**Searching crystals of four elements for a given volume per atom**

Among 13 crystals of four elements, which one has a volume per atom of 26.84 Å³, within 0.80 Å³? I find out with LDA calculations in SIESTA 5.4.2, one crystal at a time.

The following table gives the known mean atomic mass of every candidate.

| candidate | mean atomic mass (u) |
|---|---|
| MgScTe2I (I-4m2) | 90.3 |
| Ti3Co3SiGe2 (P-6) | 54.9 |
| Li2AuAsTe4 (P-42m) | 99.5 |
| ZnCdSiO4 (Imma) | 38.6 |
| HfTi2Mo3N6 (P3m1) | 53.8 |
| Al6CoCu4Ir (P2/m) | 55.6 |
| GaTlTeSe (Pm) | 120.2 |
| Li2GaBiO4 (P-3m1) | 44.6 |
| InGeBiTe4 (I-4m2) | 129.5 |
| NiAuSn6Bi2 (P2) | 138.6 |
| Mo4Te4SeS3 (Pm) | 89.1 |
| HfV2WO8 (Pmmm) | 49.4 |
| ZnCd3Pt3Sn (Pmm2) | 138.3 |

Among crystals of four elements, earlier results show that a higher mean atomic mass mostly comes with a larger volume per atom. So I use the mean atomic mass to decide which candidate to try.

I start with Mo4Te4SeS3. The calculation gives 21.35 Å³. This is too low, so I take a crystal with a higher mean atomic mass next: GaTlTeSe, whose mean atomic mass is 120.2 u. It gives 26.97 Å³. It matches the target of 26.84 Å³ within the tolerance, so this is the crystal I was looking for.